Here we go through 12 crystals of space group P-3m1 that contain antimony, calculating the minimum optical phonon frequency of one at a time with PET-OMat-S in UPET, until one reaches 95 cm⁻¹ within 4 cm⁻¹. The table below lists the bulk modulus of each candidate, taken from earlier calculations.

```
candidate    bulk modulus (GPa)
NaLi2LaSb2                 37.7
CrFeSb2                    81.1
CaMg2Sb2                   40.2
Mn3Ga2Co6Sb               182.6
ScMn2Sb2                   37.2
AuSn2Sb                    38.5
CuAuSb2                    77.3
NbMnSb2                    87.2
BaCaLi2Sb2                 32.8
BaSrIn4Sb4                 33.5
CuAgSb2                    62.4
ZnNiSb2                    72.0
```

Earlier work on crystals of space group P-3m1 that contain antimony shows that their minimum optical phonon frequencies mostly grow with their bulk moduli, so the bulk modulus of a candidate is a fair guide to its minimum optical phonon frequency.

1. The first candidate is AuSn2Sb, and its minimum optical phonon frequency comes out as 43 cm⁻¹.
2. That falls short. A crystal with a higher bulk modulus is next, namely CrFeSb2 at 81.1 GPa, giving 135 cm⁻¹.
3. A straight line through the last two results puts the target at a bulk modulus of about 62.6 GPa. Of the crystals left, CuAgSb2 comes nearest, at 62.4 GPa, and gives 68 cm⁻¹.
4. Linear estimation from the last two results points to a bulk modulus of about 69.9 GPa. Next is ZnNiSb2, closest at 72.0 GPa, giving 97 cm⁻¹.

The search ends here, since this crystal is the one sought.